At what strain along [001] under uniaxial stress does the longitudinal speed of sound of Sc2InN3 (I4/mmm) reach 7.927 km/s, within 0.010 km/s? This is determined by calculations with PBEsol in Quantum ESPRESSO. The available settings are limited to -2.4, -1.2, 0, +1.2 and +2.4 %, and no runs can be made at other values.

A first run is made at +2.4 %. It gives 7.840 km/s. Since the first run was made at an extreme setting and returned a value that was too low, the search can continue in one direction only. The next run used 0 % and gave 8.006 km/s. By a linear estimate from the last two runs, the target lies near +1.1 %. The closest available setting, +1.2 %, gives 7.929 km/s. This value meets the tolerance, and no further runs are needed.